# Finding the biaxial strain in the (0001) plane that gives MoP (WC type) the wanted mean nearest-neighbour distance

Calculations with PBE in VASP were used to determine the biaxial strain in the (0001) plane for which MoP (WC type) reaches a mean nearest-neighbour distance of 2.450 Å, within 0.001 Å. The available runs are restricted to -2.4, -1.6, -0.8 and 0 %, and intermediate settings were not computed.

The first run, at 0 %, gives 2.460 Å. The value so far is too high, and since stretching a crystal usually moves its atoms apart, the next run moved to -0.8 %, which gave 2.454 Å.

A straight line through the last two runs reaches the target at about -1.33 %. The nearest available setting is -1.6 %, which gives 2.448 Å. Since the target of 2.450 Å lies between the results for -1.6 % and -0.8 %, which are neighbours among the available settings, and neither is within the tolerance, the search finds no suitable setting. The best is -1.6 % with 2.448 Å. A straight line through both results meets the target near -1.33 %.

Taken together, the runs described above are shown in the table below in the sequence in which they were done.

| strain (%) | mean nearest-neighbour distance (Å) |
|---|---|
| 0 | 2.460 |
| -0.8 | 2.454 |
| -1.6 | 2.448 |